### Finding the share of As replaced by P that gives Al3Ga2InAs6 (Cm) the desired effective electron mass

At which share of As replaced by P does the effective electron mass of Al3Ga2InAs6 (Cm) come to 0.120 mₑ, within 0.008 mₑ? The question was answered with PBE calculations carried out in GPAW 26.7.0. The geometries were taken from an earlier relaxation with PBEsol. Runs are available at 0, 33.3, 50, 75 and 100 % and at no other settings, which means the setting in question can only be one of these.

The initial run is made at 33.3 % and gives 0.098 mₑ. As the result is too low and the direction of change is not yet known, the next run is placed at 75 %, which yields 0.335 mₑ. The target now lies between the results at 33.3 % and 75 %, so the next run is made at 50 %, between the two, and gives 0.117 mₑ. This lies within the tolerance, so the search ends here after three runs. Between the runs, a value of exactly 0.120 mₑ would correspond to about 50.3 %.